Which of 15 crystals that contain sulfur has a minimum direct gap of 7.4 eV, within 0.2 eV? The minimum direct gap is calculated with HSE06@PBE in GPAW, one candidate at a time. Relaxation of the structures was done earlier, using PBEsol.

The known mean atomic masses of the candidates are listed below.

| candidate | mean atomic mass (u) |
|---|---|
| CdPbS2 (Cm) | 95.9 |
| RbHSO4 (P2_1/c) | 26.1 |
| SrLi2SnS4 (I-42m) | 43.6 |
| LiTaS2 (P6_3/mmc) | 63.0 |
| ZnSO4 (I-4) | 26.9 |
| ZnGaPS (R3m) | 49.5 |
| InAgTeS (I2_12_12_1) | 95.6 |
| SiS2 (Cc) | 30.7 |
| CdSnSeS (R3m) | 85.5 |
| LiGaS2 (Pna2_1) | 35.2 |
| MgInS2I (P2/m) | 66.0 |
| K2S3 (Cmc2_1) | 34.9 |
| Hf2SN2 (P6_3/mmc) | 83.4 |
| AgPS3 (C2/m) | 47.0 |
| AlGaS3 (C2/m) | 38.6 |

Among crystals that contain sulfur, a higher mean atomic mass mostly goes with a smaller minimum direct gap, according to earlier results. The search uses this as a guide.

First comes AgPS3, with a minimum direct gap of 2.8 eV.

The result is below the target. A crystal with a lower mean atomic mass is next, RbHSO4 at 26.1 u, and it gives 7.5 eV.

This crystal is the one that was looked for, and the search ends after two runs.